### Choosing the share of As replaced by Sb at which Be2SiSnAs4 (I-4) attains a required Young's modulus

This section looks for the share of As replaced by Sb at which the Young's modulus of Be2SiSnAs4 (I-4) comes to 100.3 GPa (to within 2.0 GPa). The calculations use r2SCAN in VASP 6.6.1. Only the settings 0, 25, 50, 75 and 100 % are available for calculation.

The search starts at 100 %. The result there is 93.9 GPa. With the first run already at an end of the range and its value too low, there was just one direction left to go. Moving that way to 75 % gave 100.9 GPa. That is close enough to the target to count, and the search ends here.